The task: find the biaxial strain in the (001) plane at which HfNiGe (half-Heusler) has a band gap of 1.08 eV, give or take 0.01 eV. Calculations with G0W0@PBEsol, run in VASP 6.6.1, will answer it. These calculations start from structures that had already been relaxed with PBEsol. In this tutorial, the only settings we can run are -3.6, -2.4, -1.2 and 0 %.

The first calculation, at 0 %, gives 1.10 eV. Because we started at an extreme setting and the result was too high, there is only one direction left to go. Next comes −2.4 %, which gives 1.03 eV. Using a straight line through the two latest results, the estimate is about −0.7 %. The closest setting we can use is −1.2 %, and it yields 1.08 eV. This result is close enough to the target of 1.08 eV, and the search stops here after three runs.